Which of 12 films that contain niobium has a density of states near the Fermi level of 1.05 states/eV per atom, within 0.02 states/eV per atom? We calculate the density of states near the Fermi level one candidate at a time with PBE in Quantum ESPRESSO. Previously calculated mean nearest-neighbour distances of the candidates are given below.

| candidate | crystal structure | film | mean nearest-neighbour distance (Å) |
|---|---|---|---|
| NbMnAs2(10-10) | – | 9 Å, As at the surface | 2.51 |
| NbW(100) | Cmmm | 8.1 Å | 2.70 |
| Nb4CS2N(11-20) | P-3m1 | 6.6 Å | 2.22 |
| Ta2NbRu3(110) | P4/mmm | 8.7 Å | 2.64 |
| NbV(010) | Cmmm | 9.3 Å | 2.65 |
| Nb2CO(10-10) | R-3m | 3.7 Å | 2.13 |
| TaNbC2(11-20) | P-6m2 | 4.7 Å | 2.09 |
| Nb2GeSe(100) | Imm2 | 6.9 Å | 2.57 |
| NbMnP2(10-10) | P-3m1 | 5.7 Å | 2.39 |
| NbPdSi(001) | Pnma | 11.2 Å | 2.53 |
| TiNb3C2(10-10) | – | 11 Å, Ti at the surface | 2.15 |
| Ta2NbGe6(001) | C222 | 6.8 Å | 2.66 |

Guided by earlier results, in which films that contain niobium with a larger mean nearest-neighbour distance mostly show a higher density of states near the Fermi level, the search proceeds accordingly. For Ta2NbGe6(001), the first candidate, the density of states near the Fermi level is 0.95 states/eV per atom. Since the value lies below the target, we turn to NbW(100), whose mean nearest-neighbour distance is larger at 2.70 Å. It gives 1.04 states/eV per atom. This crystal is the one sought, and the search ends.